To find the biaxial strain in its plane that brings the electron affinity of WMoTe4 (single layer) to 4.086 eV within 0.010 eV, a series of optB86b-vdW calculations was run in VASP. Calculations are, however, available only at 0, +0.5, +1 and +2 %, so the answer must be drawn from these settings alone.

Starting at 0 %, one obtains 3.836 eV. +0.5 % is taken next, because the first run, made at the outermost setting, returned a value that was too low and so left only one direction open. The value at +0.5 % is 3.897 eV. Drawing a straight line through the two most recent results, one expects the target at roughly +2.05 %. At +2 %, the nearest available setting, the value is 4.083 eV. This falls within the tolerance, and the search concludes after three runs.